Goal: among 16 crystals that contain gallium, a crystal with a formation energy of -0.679 eV/atom (within 0.100 eV/atom). Each candidate was run singly with PBE in the unnamed plane-wave code.

The mean nearest-neighbour distance of each candidate was already known from earlier calculations:

```
candidate      structure  mean nearest-neighbour distance (Å)
AlGaInN3              Cm                                 1.96
Al3GaIn2Sb6         P3m1                                 2.73
GaBSb2              C2/m                                 2.63
Na2Ga             I4/mcm                                 3.05
Ga6P5N              P31m                                 2.21
AlGa2N3               Cm                                 1.93
AlGa2In3As3P3       P31m                                 2.50
Ga7Sb3As4             R3                                 2.54
Ga2AsP                Cm                                 2.41
Ga2BC2            I4/mmm                                 1.70
Ca2GaSbO6         P4/mmm                                 2.08
Sc5Ga3O12             R3                                 2.00
Ga5InN6             P3m1                                 1.98
Ga3InP4            P-43m                                 2.42
Lu4NbGaO10            Cc                                 1.96
GaIn2Sn3           I-4m2                                 3.00
```

For crystals that contain gallium, earlier results showed mean nearest-neighbour distance and formation energy rising together: where the mean nearest-neighbour distance was larger, the formation energy was mostly higher as well. The candidates were chosen accordingly. Run 1 was on Na2Ga. The formation energy came to -0.048 eV/atom. Too high, so a crystal with a smaller mean nearest-neighbour distance was taken next: Al3GaIn2Sb6 (mean nearest-neighbour distance 2.73 Å). It gave -0.125 eV/atom. Above target, so the search went to Ga7Sb3As4, whose mean nearest-neighbour distance of 2.54 Å is smaller. Result: -0.250 eV/atom. Linear estimate from the last two results: target at a mean nearest-neighbour distance of about 1.89 Å. Closest remaining candidate was AlGa2N3 (1.93 Å). Result: -0.747 eV/atom. That matched the target of -0.679 eV/atom within the tolerance, and the search among crystals stopped here.